### A target minimum direct gap among films with (11-20) faces

To find which of 11 films with (11-20) faces reaches a minimum direct gap of 1.39 eV within 0.07 eV, the candidates are calculated one by one with PBE in VASP.

Listed in the following table is the mean nearest-neighbour distance of each candidate, as obtained in earlier calculations.

| candidate | crystal structure | film | mean nearest-neighbour distance (Å) |
|---|---|---|---|
| In2AsP(11-20) | P3m1 | 8.6 Å | 2.5761 |
| SrMg2Bi2(11-20) | P-3m1 | 4.8 Å | 2.9983 |
| Al2CO(11-20) | P-6m2 | 6.9 Å | 1.9350 |
| Zn2CdSe3(11-20) | P3m1 | 4.2 Å | 2.4385 |
| Ga3Sb2As(11-20) | P3m1 | 4.3 Å | 2.5449 |
| Cd2HgSeS2(11-20) | P3m1 | 8.6 Å | 2.5346 |
| BaMgC2O6(11-20) | R-3m | 7.6 Å | 1.5061 |
| Mg2SeS(11-20) | P3m1 | 12.5 Å | 2.4587 |
| MgZn3SeS3(11-20) | R3m | 5.9 Å | 2.3308 |
| ZnCd3HgTe5(11-20) | R3m | 4.6 Å | 2.7346 |
| MgZn4S5(11-20) | R3m | 5.8 Å | 2.3073 |

Among films with (11-20) faces, a larger mean nearest-neighbour distance has mostly gone with a smaller minimum direct gap in earlier results, and the choice of candidates follows this.

First, In2AsP(11-20) is calculated, giving a minimum direct gap of 1.20 eV. To bring the value up, the next candidate is Mg2SeS(11-20), whose mean nearest-neighbour distance is smaller at 2.4587 Å. The result is 2.99 eV. Drawing a straight line through the last two results places the target near a mean nearest-neighbour distance of 2.5636 Å. The closest remaining candidate is Ga3Sb2As(11-20), with 2.5449 Å, which yields 1.38 eV. Since the result is close enough to the target of 1.39 eV, this is the crystal sought, found after three runs.